## Screening crystals that contain silicon for a target formation energy

Which of 13 crystals that contain silicon has a formation energy of -0.57 eV/atom, within 0.10 eV/atom? The formation energy is calculated for one candidate at a time with MACE-MPA-0 in MACE 0.3.16.

The table below lists the mean nearest-neighbour distance of each candidate, taken from previous calculations.

```
candidate           mean nearest-neighbour distance (Å)
Li2CdSiO4 (Pmn2_1)                                 1.81
Cu3Si (P-6m2)                                      2.51
Hf3SiO8 (Immm)                                     1.93
Si3Sn (P2_1/m)                                     2.44
CoNi3Si4 (P2_1/m)                                  2.28
Na2ZnSiO4 (Pc)                                     1.86
BaZrAl4Si4 (P2/m)                                  2.57
HfNbSi2Ge2 (C2)                                    2.66
BaSc2Si2O8 (P-3c1)                                 1.78
TiCoSi2Ge2 (R3m)                                   2.40
CoNi3Si8 (R-3m)                                    2.33
VPdSi (P4/nmm)                                     2.51
VWSi4 (Cmmm)                                       2.57
```

Among crystals that contain silicon, a larger mean nearest-neighbour distance has in earlier results mostly gone together with a higher formation energy. The search makes use of this tendency.

The search starts with Li2CdSiO4, and the result is -2.32 eV/atom. The last value being too low, CoNi3Si4 follows, with a larger mean nearest-neighbour distance of 2.28 Å. It returns -0.53 eV/atom. Since the value is sufficiently close to the target of -0.57 eV/atom, this is the crystal that was being looked for. The search required two runs.